At which biaxial strain in its plane does the film height of MoSeS (single layer) come to 3.267 Å, within 0.004 Å? This is determined here with PET-OMAD-S calculations carried out in UPET. The calculations are possible at the settings -2, -1, 0, +1 and +2 % and at no others.

The first calculation, at +1 %, gives 3.196 Å. This falls short of the target. To learn which way the setting has to go, a second run is made at +2 %, giving 3.175 Å. A linear estimate from the last two points puts the target at roughly −2.4 %. The next run is therefore made at −2 %, the nearest available setting, and gives 3.264 Å. With this result the target of 3.267 Å is met within the tolerance, and the search ends.